Among 13 crystals of four elements, I look for one whose net spin moment per atom is 1.364 μB within 0.040 μB. Each candidate gets its own PBE+rVV10L calculation in VASP. Earlier calculations provide the volume per atom for all candidates, as follows.

<table>
<tr><th>candidate</th><th>structure</th><th>volume per atom (Å³)</th></tr>
<tr><td>Ca2TiRuO6</td><td>I4/m</td><td>11.5</td></tr>
<tr><td>ZnCrGaFe</td><td>P4mm</td><td>13.3</td></tr>
<tr><td>HfCoNiRu</td><td>F-43m</td><td>14.1</td></tr>
<tr><td>Sr2HfRuO6</td><td>I4/m</td><td>13.0</td></tr>
<tr><td>ZnCrTlFe</td><td>P4mm</td><td>15.8</td></tr>
<tr><td>ZnCrInFe</td><td>P4mm</td><td>15.1</td></tr>
<tr><td>TaCoNiRu</td><td>F-43m</td><td>13.5</td></tr>
<tr><td>Ca2HfRuO6</td><td>I4/m</td><td>12.3</td></tr>
<tr><td>Ba2TiRuO6</td><td>Fm-3m</td><td>12.9</td></tr>
<tr><td>Ca2FeCuO4</td><td>P4/mmm</td><td>12.0</td></tr>
<tr><td>TiCoNiRu</td><td>F-43m</td><td>12.8</td></tr>
<tr><td>ZnCrAlFe</td><td>P4mm</td><td>13.2</td></tr>
<tr><td>CoNiCuRu</td><td>F-43m</td><td>12.1</td></tr>
</table>

The choice follows what earlier results show for crystals of four elements, namely that the net spin moment per atom tends to rise with the volume per atom. I start with Ca2FeCuO4, which gives 0.413 μB. Since this falls short, the next candidate should have a larger volume per atom. I choose HfCoNiRu, at 14.1 Å³, and get 0.650 μB. Below the target. A crystal with a larger volume per atom comes next, ZnCrTlFe with 15.8 Å³, giving 1.337 μB. ZnCrTlFe meets the target with 1.337 μB, after three runs.